Screening crystals with the fluorite structure for a target volume per atom

The aim is to find, among 11 crystals with the fluorite structure, one with a volume per atom of 20.75 Å³, to within 0.80 Å³. The volume per atom is calculated with PBE in VASP, one candidate at a time. The table gives the known mean atomic mass for every candidate.

| candidate | mean atomic mass (u) |
|---|---|
| TaGa2 | 106.8 |
| MgF2 | 20.8 |
| AgO2 | 46.6 |
| SnSe2 | 92.2 |
| PdPt2 | 165.5 |
| CaF2 | 26.0 |
| YTl2 | 165.9 |
| GeSn2 | 103.3 |
| SiSn2 | 88.5 |
| RbBr2 | 81.8 |
| AlGa2 | 55.5 |

Among crystals with the fluorite structure, a higher mean atomic mass has mostly gone with a larger volume per atom in earlier results. The choice follows this.

1. The first candidate is RbBr2, with a volume per atom of 43.59 Å³.
2. The last result is too high, so a crystal with a lower mean atomic mass comes next: MgF2, at 20.8 u. It gives 10.41 Å³.
3. The straight line through the two latest results meets the target at a mean atomic mass near 39.8 u. The next candidate, AgO2 (46.6 u), returns 11.45 Å³.
4. As the value is below the target, AlGa2 is chosen next for its higher mean atomic mass of 55.5 u. It yields 20.23 Å³.

Close enough to 20.75 Å³, so this crystal is the one looked for.